Searching crystals of space group P4/nmm for a wanted volume per atom

The question here is which of 10 crystals of space group P4/nmm reaches a volume per atom of 16.88 Å³, give or take 0.50 Å³. We calculated the volume per atom one candidate at a time, using r2SCAN in VASP.

To guide the search, the table shows the known mean atomic mass of each candidate.

```
candidate   mean atomic mass (u)
ZnAlFe2Co4                  55.0
LaMnPO                      60.2
AlAu                       112.0
LiSnP                       52.2
HfPbN2                     103.4
MgZnO2                      30.4
NaSrInHg                   106.5
Al2GaN3                     27.6
HfSiS                       79.5
SrCaO2                      39.9
```

Previous results for crystals of space group P4/nmm suggest that the mean atomic mass and the volume per atom tend to rise together: a higher mean atomic mass mostly means a larger volume per atom. We let this guide our choice. For Al2GaN3, our first candidate, we get a volume per atom of 8.63 Å³. The value is below the target, so we picked HfSiS, which has a higher mean atomic mass (79.5 u). Its result is 16.56 Å³. This matches 16.88 Å³ within the tolerance, so the search is over.